The pressure at which HfGeSnC (R3m) reaches a given lattice parameter a

For HfGeSnC (R3m), the question is which pressure brings the lattice parameter a to 3.6582 Å, within 0.0040 Å. Runs with PBEsol in SIESTA settle it. Calculations are available only at the following settings: 0, 1, 2 and 3 GPa.

Starting at 0 GPa, we find 3.6858 Å. The value so far is too high. Since pressure usually shortens the lattice parameters, the next setting lies on the side that corrects this, and it is 2 GPa. It gives 3.6512 Å.

Between the results at 0 GPa and 2 GPa lies the target, so we calculate next at 1 GPa, which lies between them, and find 3.6688 Å. Neither 1 GPa nor 2 GPa gives a result within the tolerance, although the target of 3.6582 Å lies between them and they are neighbours among the available settings. Of the two, 2 GPa is closer, at 3.6512 Å. Drawing a straight line between the two results, one reaches the target at about 1.6 GPa.